The task is to identify which of 9 crystals of three elements has a maximum zone-centre phonon frequency without LO shift within 20.0 cm⁻¹ of 281.1 cm⁻¹, calculating the maximum zone-centre phonon frequency without LO shift with PET-MAD-S 1.6 in UPET 0.3.1 for one candidate at a time. The table below lists the volume per atom of every candidate, taken from earlier calculations.

```
candidate  structure  volume per atom (Å³)
MoSiC           I4mm                12.375
Ga2Au2C3         R3m                14.249
Al2AsP           R3m                21.701
Pt7Si2Ge2       P3m1                16.569
Sr2AuP          Cmcm                31.022
BaAl4Si3      P4/mmm                21.396
Si5GeC2           Cm                15.142
GaInBi2        P-4m2                35.214
In5Sb4As         R3m                33.588
```

The search draws on a trend seen earlier for crystals of three elements: a larger volume per atom mostly comes with a lower maximum zone-centre phonon frequency without LO shift.

1. Candidate 1, Si5GeC2, yields 706.3 cm⁻¹.
2. Since the value is above the target, the next candidate has a larger volume per atom: In5Sb4As at 33.588 Å³, giving 210.2 cm⁻¹.
3. Joining the last two results by a straight line gives a volume per atom of roughly 30.952 Å³. Among those left, Sr2AuP is nearest at 31.022 Å³. It yields 268.2 cm⁻¹.

With this result the crystal in question is found, after three runs.